# The biaxial strain in the (010) plane at which Ti3VSi2Ge2 (Pm) reaches the wanted in-plane stress

For Ti3VSi2Ge2 (Pm), we want an in-plane stress of -3.651 GPa (within 0.300 GPa) and ask which biaxial strain in the (010) plane gives it. Calculations with SevenNet-0 in SevenNet were used to find out. The runs were limited to -2.4, -1.2, +1.2 and +2.4 %, so no other settings were available to us.

The first run, at -1.2 %, gives -1.740 GPa. Since more stretching needs more tensile stress and our value was too high, it made sense to try -2.4 % next. That run gave -3.576 GPa. That lies within the tolerance of the target, so no more runs are needed.